This entry finds the strain along [001] under uniaxial stress at which the minimum direct gap of Ba3SrO4 (Pm-3m) reaches 2.160 eV, within 0.004 eV. Calculations with optB88-vdW in SIESTA supply each value. Only the settings 0, +1.5, +3 and +4.5 % are available for this search.

The first run, at 0 %, gives 2.191 eV. The first result, from a setting at the end of the range, lies above the target. The remaining settings all lie on one side, and the search picks +1.5 % from them. This run returns 2.159 eV. With this result inside the tolerance, the search concludes after two runs. Between the runs, interpolation gives about +1.45 % for exactly 2.160 eV.